## Screening crystals that contain arsenic for a chosen minimum direct gap

Out of 15 crystals that contain arsenic, which has a minimum direct gap of 2.71 eV, within 0.09 eV? I computed candidates one after another with G0W0@LDA in ABINIT 10.8.3. The crystal structures used here were relaxed with PBE first.

The mean atomic mass is already known for each candidate:

| candidate | structure | mean atomic mass (u) |
|---|---|---|
| Ga2AsP | P-4m2 | 61.3 |
| Li3As | Fm-3m | 23.9 |
| Al2AsP | R3m | 40.0 |
| AlAs | zinc blende | 51.0 |
| Ga2AsP | R3m | 61.3 |
| Ga3As2P | P3m1 | 65.0 |
| CaMgAsBr | Pmm2 | 54.8 |
| Al3AsP2 | P3m1 | 36.3 |
| Ga2AsP | P3m1 | 61.3 |
| Al2AsP | P3m1 | 40.0 |
| Al3Sb2As | P3m1 | 66.6 |
| BAs | wurtzite | 42.9 |
| Al3SbAs2 | P3m1 | 58.8 |
| AlInAsP | P3m1 | 61.9 |
| Al2SbAs | P3m1 | 62.7 |

Going by past results for crystals that contain arsenic, those with a higher mean atomic mass mostly show a smaller minimum direct gap, and the candidate is chosen accordingly.

1. First candidate AlInAsP, result 0.86 eV.
2. Fell short. Next, Al3AsP2, whose mean atomic mass is lower at 36.3 u, gives 2.79 eV.

This crystal fits, so the search stops.